Searching films that contain chlorine for a target electron affinity

The target is an electron affinity of 1.685 eV, with a tolerance of 0.100 eV, among 9 films that contain chlorine. Each candidate is calculated in turn with LDA in Quantum ESPRESSO. The geometries come from an earlier relaxation with PBEsol.

For each candidate, the band gap is already known from earlier calculations:

| candidate | crystal structure | film | band gap (eV) |
|---|---|---|---|
| CuCl(110) | zinc blende | 11.2 Å | 1.5 |
| Ba2ICl3(001) | – | 9 Å, I at the surface | 4.1 |
| BaCl2(001) | – | 9 Å, Cl at the surface | 5.1 |
| Ba2BrCl3(001) | – | 9 Å, Br at the surface | 4.9 |
| Cd2PCl(11-20) | R3m | 8.6 Å | 0.9 |
| Li5BrCl4(010) | Immm | 5.1 Å | 4.8 |
| CsCl(110) | rock salt | 4.9 Å | 4.4 |
| Ba2Cl3F(001) | – | 9 Å, F at the surface | 4.8 |
| AgCl(001) | – | 11 Å, Ag at the surface | 0.8 |

For films that contain chlorine, earlier results suggest that the electron affinity is mostly smaller where the band gap is larger. Candidates are chosen with this in mind.

The search begins with CuCl(110), which gives 4.228 eV. That is too high, so a crystal with a larger band gap comes next: Li5BrCl4(010), with 4.8 eV. It gives 1.742 eV. That makes it the crystal sought, and the search stops after two runs.